The biaxial strain in the (0001) plane at which the mean nearest-neighbour distance of GaInS3 (R32) reaches 2.523 Å, within 0.002 Å, is sought by calculations with SevenNet-l3i5 in SevenNet. Calculations are available for -0.8, 0, +0.8 and +1.6 % only.

Starting at 0 %, a value of 2.510 Å is obtained.

It is known that stretching a crystal usually moves its atoms apart. As the current value is too low, +0.8 % is run next and gives 2.522 Å. This is within the tolerance, and the search is ended.